Screening crystals that contain zirconium for a target formation energy

This search covers 14 crystals that contain zirconium. The aim is a formation energy of −2.4002 eV/atom, with a tolerance of 0.1000 eV/atom, and the formation energy is computed with LDA in SIESTA for one candidate at a time.

Below are the values of mean nearest-neighbour distance for all candidates, as obtained in earlier calculations.

```
candidate      structure  mean nearest-neighbour distance (Å)
ZrVW                Imma                               2.7527
ZrHfTiSe6             R3                               2.5821
ZrTiSe2S2           P3m1                               2.5129
ZrHfO4            I4_1/a                               2.0512
ZrTiI2N2            Pmm2                               2.3125
Zr2HfTi3Al2Ni       Amm2                               2.6393
MgZrO3               R-3                               2.0282
LiZr4CuSb6         I-42m                               2.8490
ZrSi2               Fddd                               2.6317
Zr3Hf2N5          I4/mmm                               2.2375
ZrHf3Se3S5            Pm                               2.5383
ZrTiTe2Se2            Pm                               2.6380
Zr3Ge2Sn3C4         P3m1                               2.2448
ZrSe2           P4_2/nmc                               2.6622
```

Among crystals that contain zirconium, a larger mean nearest-neighbour distance has mostly gone together with a higher formation energy in earlier results. That trend helps decide which candidate to try next.

A first run for Zr3Ge2Sn3C4 yields 0.2524 eV/atom. That is too high, so the next candidate should have a smaller mean nearest-neighbour distance. We chose MgZrO3, whose mean nearest-neighbour distance is 2.0282 Å, and it gives −3.5173 eV/atom. A linear estimate from the two most recent results gives a mean nearest-neighbour distance of about 2.0924 Å. The nearest remaining crystal is ZrHfO4, with 2.0512 Å, and it gives −3.9807 eV/atom. This is a step away from the target. ZrHfO4 does not follow the rule of thumb, so the mean nearest-neighbour distance cannot be the whole story. Since the value is too low, we picked Zr3Hf2N5, which has a larger mean nearest-neighbour distance of 2.2375 Å. The result is −2.4363 eV/atom. This crystal meets the target within the tolerance, so no further candidates were needed after four runs.